# Searching over share of Pd replaced by Co for a target volume per atom in Pd (fcc)

Here we search for one setting. What share of Pd replaced by Co brings the volume per atom of Pd (fcc) to 12.07 Å³? We accept any result within 0.20 Å³. The runs use VASP 6.6.1 with PBE. We can only run the calculation at a fixed set of settings. These are 0, 25, 50, 75 and 100 %.

The first run is at 50 %. It gives 13.29 Å³. That is too high. One run does not tell us which way to go. So we make a second run, at 25 %. It gives 14.41 Å³. A linear estimate from the last two runs puts the target near 77 %. We take the closest setting we have, 75 %. The result is 12.11 Å³. The search ends here. 12.11 Å³ at 75 % meets the target of 12.07 Å³.